Using SevenNet-l3i5 in SevenNet, I calculate the transverse speed of sound of 11 crystals that contain oxygen one at a time until one reaches 4.279 km/s within 0.060 km/s. Earlier calculations provide the volume per atom for all candidates, as follows.

| candidate | volume per atom (Å³) |
|---|---|
| NbRuPb2O6 (P4/mmm) | 13.404 |
| La2AlFeO6 (Fm-3m) | 11.564 |
| ZrNbO4 (Pmn2_1) | 12.828 |
| GdAlGa2O6 (Cm) | 12.315 |
| MgGa2O4 (spinel) | 10.793 |
| NbBiO4 (Cmmm) | 14.588 |
| NaYGe2O6 (P4/mmm) | 10.756 |
| HfGeO4 (F-43m) | 25.616 |
| ZnHgO2 (P3m1) | 15.186 |
| Sr2RuSnO6 (C2/m) | 13.269 |
| AlGa3Pb2O8 (P1) | 15.532 |

Earlier results for crystals that contain oxygen show that those with a larger volume per atom mostly have a smaller value of transverse speed of sound. I use this to choose the next candidate.

1. I start with ZrNbO4, which gives 3.459 km/s.
2. That is too low, so I take a crystal with a smaller volume per atom next: NaYGe2O6, whose volume per atom is 10.756 Å³. It gives 4.310 km/s.

That matches the target of 4.279 km/s within the tolerance, and I stop after two runs.